Screening crystals of space group Pmc2_1 by volume per atom

We search among 8 crystals of space group Pmc2_1 for one with a volume per atom of 13.05 Å³ within 0.50 Å³, computing one candidate after the other with r2SCAN+rVV10 in the unnamed code.

For each candidate, the mean atomic mass is already known:

```
candidate  mean atomic mass (u)
SnPbSeS                  109.24
Pt2MoSi3                  95.06
Sn2SeS                    87.11
Ni2SiGe                   54.53
SrPbO2                    81.70
NiPdGe2                   77.59
PtIrSi2                  110.87
MgZnO2                    30.42
```

Earlier results on crystals of space group Pmc2_1 guide the search. In that group, crystals whose mean atomic mass is higher mostly have a larger volume per atom.

1. Sn2SeS comes first. Its volume per atom is 25.95 Å³.
2. That is too high, so we take a crystal with a lower mean atomic mass: MgZnO2, with 30.42 u. It gives 11.71 Å³.
3. That is too low, so we take a crystal with a higher mean atomic mass: Ni2SiGe, with 54.53 u. It gives 12.49 Å³.
4. A straight line through the last two results places the target at a mean atomic mass of about 71.84 u. Among the remaining candidates, NiPdGe2 comes nearest, with 77.59 u, and gives 14.54 Å³.

After four runs, the search stops short of the target of 13.05 Å³. Together, the rule and the results place the mean atomic mass between 54.53 u and 77.59 u, but no untried candidate lies in that interval. Ni2SiGe comes closest, at 12.49 Å³.